Using LDA in Quantum ESPRESSO 7.5, we search for the strain along [111] under uniaxial stress that gives ScN (rock salt) a volume per atom of 10.99 Å³, within 0.01 Å³. The choice is limited to -2, -1, 0, +1 and +2 %, because runs were possible only at these settings.

The first run, at 0 %, gives 10.85 Å³. Up to this point the value was too low. It is known that stretching a crystal usually gives it more volume, so the search moved to +2 % and obtained 10.99 Å³. This meets the target within the tolerance, which ended the search.